Task: find which of 15 crystals that contain antimony has an effective hole mass of 1.18 mₑ, within 0.05 mₑ. The effective hole mass is calculated for one candidate at a time, with rVV10 in the unnamed code. From earlier calculations, the band gap of every candidate is known. It is listed below.

| candidate | structure | band gap (eV) |
|---|---|---|
| ScGeSb3S7 | P3m1 | 0.7 |
| Sc2GeSb2Te7 | P3m1 | 0.5 |
| ScGe2SbS5 | P3m1 | 0.8 |
| GeBiSbSe4 | R3m | 0.4 |
| ScSbTe2Se | R3m | 0.8 |
| GeBiSbTe4 | R-3m | 0.4 |
| BiSbAs2O8 | Pm | 3.1 |
| InGeSb3S7 | P3m1 | 0.6 |
| SbAsS3 | C2/m | 0.6 |
| ScGeSbS4 | R3m | 0.4 |
| Y3GeSbS7 | P3m1 | 1.1 |
| GeSnBi2Sb2S8 | R3m | 0.6 |
| BiSbTeSe2 | R3m | 0.3 |
| Ga2GeSb2S7 | P3m1 | 0.4 |
| Hg3BiSbS2Cl8 | Cm | 2.7 |

The choice follows a trend seen in earlier results. For crystals that contain antimony, those with a larger band gap mostly have a larger effective hole mass.

Run 1 is GeBiSbTe4. The effective hole mass comes out at 0.08 mₑ.

The value falls short. A crystal with a larger band gap should help. Hg3BiSbS2Cl8, at 2.7 eV, gives 2.27 mₑ.

Too high. Next is a crystal with a smaller band gap: Y3GeSbS7, at 1.1 eV. It gives 1.17 mₑ.

This is the crystal in question, and the search is done.